# IrMoSiGe (Pmm2): finding the pressure for a given lattice parameter b

The lattice parameter b of IrMoSiGe (Pmm2) is to be brought to 4.2844 Å, within 0.0030 Å, by choosing the pressure. Each run is a PBE calculation in VASP 6.6.1. Only 0, 3, 6 and 9 GPa may be used as settings for the runs.

At 0 GPa the result is 4.3196 Å. The value so far is too high. Since pressure usually shortens the lattice parameters, the next setting to try is 6 GPa, which gives 4.2844 Å. This is within the tolerance of the target, so the search ends here.